Among 9 crystals of the NiAs type, one with a density of 7.6 g/cm³ within 0.3 g/cm³ is the goal. We compute the density candidate by candidate with AM05 in Quantum ESPRESSO. Each candidate's mean atomic mass is known in advance, as the following table shows.

```
candidate,mean atomic mass (u)
TaN,97.48
ZnAu,131.18
TiGe,60.25
RuSi,64.58
MnTe,91.27
ZrN,52.62
NbN,53.46
SiGe,50.36
HfN,96.25
```

For crystals of the NiAs type, earlier results link a higher mean atomic mass to a higher density in most cases, and the search relies on this link.

A calculation for NbN, the first candidate, yields 8.5 g/cm³.

That is too high, so the next candidate has a lower mean atomic mass: SiGe, at 50.36 u. It gives 4.8 g/cm³.

The result falls short of the target. We turn to a crystal with a higher mean atomic mass, ZrN with 52.62 u, and obtain 7.4 g/cm³.

This crystal is the one the search looks for, so the search ends.